We want to find, among 10 crystals that contain germanium, one whose Fermi velocity is 4.6 ×10⁵ m/s to within 0.2 ×10⁵ m/s. Each candidate is calculated in turn with r2SCAN in GPAW. These calculations start from structures that had already been relaxed with rev-vdW-DF2. We already have the mean atomic mass for all candidates, and it is listed here.

```
candidate  structure  mean atomic mass (u)
SiGe2         I4/mmm                 57.78
Ge2C          I4/mmm                 52.42
GePbC2          P3m1                 75.96
SnGeSiC         P3m1                 57.86
GeSe2      CdI2 type                 76.86
SiGe2C          P3m1                 46.34
VGeSnC          P3m1                 63.57
TaGeSnC         P3m1                 96.08
GeSnPbC         P3m1                102.64
WGe2          I4/mmm                109.70
```

Earlier results for crystals that contain germanium show that those with a higher mean atomic mass mostly have a lower Fermi velocity, and this guides which candidate to try next. Starting with TaGeSnC, the Fermi velocity is 6.6 ×10⁵ m/s. Because the result is too high, we choose WGe2 next, whose mean atomic mass of 109.70 u is higher. Its value is 4.7 ×10⁵ m/s. That matches the target of 4.6 ×10⁵ m/s closely enough, and this crystal is the one the search was after.